Which of 10 crystals of space group C222 that contain germanium reaches a formation energy of -0.396 eV/atom, within 0.020 eV/atom? Each candidate is calculated in turn with PET-MAD-S 1.6 in UPET.

The mean atomic mass of each candidate is already known and is listed below.

| candidate | mean atomic mass (u) |
|---|---|
| Sr2AuPd3Ge4 | 98 |
| Ge2BiSb3Se8 | 97 |
| Ta2WGe6 | 109 |
| TiTa2Si4Ge2 | 74 |
| Ti2VGe6 | 65 |
| ZrTiSi3Ge | 49 |
| Ta2NbGe6 | 99 |
| TiNbSi3Ge | 50 |
| Zr2HfGeS8 | 58 |
| HfTi2VSi4Ge4 | 61 |

The choice is guided by earlier results for crystals of space group C222 that contain germanium, in which the formation energy is mostly higher where the mean atomic mass is higher.

1. For Zr2HfGeS8, the first candidate, the formation energy comes out as -1.264 eV/atom.
2. The result is too low, which points to a higher mean atomic mass. The next candidate is therefore Ta2WGe6, with a mean atomic mass of 109 u, and it gives -0.061 eV/atom.
3. The last two results, joined by a straight line, point to a mean atomic mass of about 95 u. Of the remaining crystals, Ge2BiSb3Se8, with 97 u, is closest and gives -0.147 eV/atom.
4. A linear estimate from the last two results places the target near a mean atomic mass of 62 u. The closest remaining candidate is HfTi2VSi4Ge4 (61 u), which gives -0.383 eV/atom.

This is the crystal in question, and no further candidates need be examined.